Here the task is to find, among 12 crystals of two elements, a crystal whose Debye temperature is 255.6 K, with a tolerance of 20.0 K. Each candidate is calculated separately with WC, running SIESTA. The table below lists the mean atomic mass of each candidate, which is already known.

| candidate | mean atomic mass (u) |
|---|---|
| NbH2 (fluorite) | 31.6 |
| Si7Ge (P-43m) | 33.7 |
| MgO (rock salt) | 20.2 |
| ZnO (rock salt) | 40.7 |
| AgAu3 (Cu3Au type) | 174.7 |
| LiPd (CsCl type) | 56.7 |
| CdTe (rock salt) | 120.0 |
| SiSn3 (P-4m2) | 96.1 |
| CdSe (rock salt) | 95.7 |
| CdS (rock salt) | 72.2 |
| AlP (zinc blende) | 29.0 |
| Ni3Pd (Cu3Au type) | 70.6 |

Within crystals of two elements, earlier results point to a trend: the mean atomic mass and the Debye temperature mostly move in opposite directions. I choose the next candidate with this in mind.

To begin, I calculate ZnO and obtain a Debye temperature of 466.3 K. Since the value lies above the target, I choose a crystal with a higher mean atomic mass. This is CdSe (95.7 u), which gives 251.4 K. The result for CdSe is 251.4 K, which meets the target of 255.6 K after two runs.